Which of 9 crystals that contain aluminium has a Debye temperature of 248.6 K, within 6.0 K? To answer this, we calculate the Debye temperature with PBEsol in VASP, one candidate at a time.

We begin with what is already known. Earlier calculations provide the mean nearest-neighbour distance for every candidate, and these values are collected here.

```
candidate,mean nearest-neighbour distance (Å)
SrLaTiAlO6 (F-43m),2.059
AlAuTe2 (I-42d),2.660
AlInP2 (P3m1),2.412
Al2In2Sb3P (Pmm2),2.578
Al4As3P (Pm),2.416
Al2GaIn2As5 (R3m),2.488
TiAlRuW (F-43m),2.678
Al3Ni (P-6m2),2.541
Al3CuAg (P3m1),2.504
```

In earlier results for crystals that contain aluminium, the mean nearest-neighbour distance and the Debye temperature have mostly moved in opposite directions, so that a larger mean nearest-neighbour distance usually means a lower Debye temperature. We follow this pattern when choosing the next candidate.

1. We begin with Al3CuAg. Its Debye temperature comes out as 308.0 K.
2. This is too high, so a crystal with a larger mean nearest-neighbour distance comes next: Al2In2Sb3P, with 2.578 Å. It gives 252.8 K.

This matches the target within the tolerance, so this crystal is the one we were looking for.